Finding the pressure that gives BaSrTiSnO6 (Pmmm) a chosen lattice parameter b

For BaSrTiSnO6 (Pmmm), we searched for the pressure at which the lattice parameter b equals 5.6706 Å to within 0.0040 Å, using PBE as implemented in VASP 6.6.1. Only the settings 0, 2.5, 5 and 7.5 GPa are accessible in these calculations.

A first run at 0 GPa gives 5.7298 Å.

At this point the value is too high. It is known that pressure usually shortens the lattice parameters. Following this, we chose 2.5 GPa, which gives 5.6996 Å.

Fitting a straight line to the last two points gives an estimate of about 4.9 GPa. The next run is at the nearest available setting, 5 GPa, and gives 5.6715 Å.

With this, the target of 5.6706 Å is met within the tolerance, and the search is finished after three runs.

Each run mentioned in the text appears in the table below, arranged in the order of calculation.

```json
[
  {"pressure (GPa)": 0, "b (Å)": 5.7298},
  {"pressure (GPa)": 2.5, "b (Å)": 5.6996},
  {"pressure (GPa)": 5, "b (Å)": 5.6715}
]
```